Out of 15 crystals that contain strontium, I want one whose bulk modulus comes to 44 GPa within 5 GPa. The calculations use MACE-MPA-0 in MACE 0.3.16, and I do them for one candidate at a time. For each candidate, the mean nearest-neighbour distance is known from earlier calculations:

| candidate | mean nearest-neighbour distance (Å) |
|---|---|
| SrNbO3 (cubic perovskite) | 2.208 |
| Sr2AgIO6 (Fm-3m) | 2.162 |
| Ba4SrO5 (I4/m) | 2.681 |
| SrNb2PbO6 (P4/mmm) | 2.210 |
| Sr2ZrHfP4 (Imma) | 2.747 |
| Sr2HfPbO6 (C2/m) | 2.179 |
| Ba2Na3SrP3 (Amm2) | 3.066 |
| SrNbRu2Si2 (P4mm) | 2.589 |
| Sr2MnInO5F (Pmmm) | 2.131 |
| BaSrPb2O6 (Fm-3m) | 2.339 |
| Sr2HfTiO6 (P4/mmm) | 2.152 |
| SrSi2Sn2 (P-3m1) | 2.820 |
| Sr3SnO (Pm-3m) | 2.794 |
| Sr2ZrHfO6 (C2/m) | 2.183 |
| SrTi2SnO6 (P4/mmm) | 2.133 |

Earlier results for crystals that contain strontium show that those with a larger mean nearest-neighbour distance mostly have a lower bulk modulus. This relation guides the choice among the candidates.

1. For Ba2Na3SrP3, the first candidate, I get 37 GPa.
2. The value lies below the target, which points to a smaller mean nearest-neighbour distance. The next candidate is SrSi2Sn2, with 2.820 Å, and it yields 43 GPa.

That matches the target of 44 GPa, and the search ends after two runs.